At which strain along [0001] under uniaxial stress does the uniaxial stress of LiMg2 (P6_3/mmc) come to 0.70 GPa, within 0.10 GPa? The following runs with PBEsol in SIESTA settle this. Calculations are available only at the following settings: -2, -1, +1 and +2 %.

Our first setting is +2 %. The result is 1.45 GPa. The current value is too high. Since more stretching needs more tensile stress, the next setting has to lie on the side that corrects this, which is -1 %. It gives -0.77 GPa. The linear estimate from the last two runs is about +1.0 %, so the next run is at +1 %, the nearest available setting. It gives 0.74 GPa. This meets the target within the tolerance, and the search is complete after three runs.